# Finding the thickness of a film with (110) faces that gives TiRuTe (half-Heusler) a chosen electron affinity

The electron affinity of TiRuTe (half-Heusler) is to be brought to 3.813 eV, within 0.005 eV, by choosing the thickness of a film with (110) faces. r2SCAN calculations in VASP 6.6.1 are used. Calculations are available only at 4.3, 6.4, 8.6 and 10.7 Å.

At 6.4 Å, the first result is 3.797 eV. The value is too low. With only one run, the direction is unclear. A run at 8.6 Å gives 3.700 eV. The value moved away from the target. So 4.3 Å, in the other direction, is tried next. It gives 3.810 eV. The value is within the tolerance of the target, so the search stopped.

The table below lists all runs described above, in the order in which they were made.

\begin{tabular}{lr}
\hline
thickness (Å) & electron affinity (eV) \\
\hline
6.4 & 3.797 \\
8.6 & 3.700 \\
4.3 & 3.810 \\
\hline
\end{tabular}